We search for the strain along [0001] under uniaxial stress at which the band gap of NiO2 (CdI2 type) reaches 1.61 eV within 0.01 eV, using LAK calculations in VASP. Before computing these values, we optimize the structures with HSE06+D3. The available settings are limited to -3, -1.5, 0, +1.5 and +3 %.

The first run, at 0 %, gives 1.65 eV. This is too high, and a single run does not show which way to go, so we add a run at +3 %. It gives 1.72 eV. A straight line through the last two runs reaches the target at about −1.7 %. The nearest available setting is −1.5 %, which gives 1.61 eV. The search therefore ends after three runs, since the result falls within the tolerance.

The following table collects every run from this section, in the order of execution.

```
strain (%)  band gap (eV)
0                    1.65
3                    1.72
−1.5                 1.61
```